Out of 10 crystals of three elements, we want the one with a minimum direct gap of 8.31 eV, give or take 0.20 eV. Each candidate gets its own DD-r2SCANH run in VASP 6.6.1. Before these runs, the structures had already been relaxed, using r2SCAN. What we know going in is the mean atomic mass of every candidate:

```
candidate         structure  mean atomic mass (u)
Al2In3P5                R3m                    55
ScInN2                 C2/m                    47
TiAlAu         half-Heusler                    91
ZrSnO4                   Pc                    46
LiZnP          half-Heusler                    34
ScAlN2                 C2/m                    25
Sc2Si2O7               C2/m                    23
ZrAlAu         half-Heusler                   105
TaAgO3     cubic perovskite                    67
ScGaN2                 C2/m                    36
```

Here is a useful trend. Among crystals of three elements, when the mean atomic mass is higher, the minimum direct gap is mostly smaller. Earlier results show this. We follow it.

Start with Al2In3P5. It comes out at 2.20 eV. That's below the target. We go for a lower mean atomic mass: Sc2Si2O7, with 23 u. Result: 8.32 eV. That matches 8.31 eV. This is the one. It took two runs.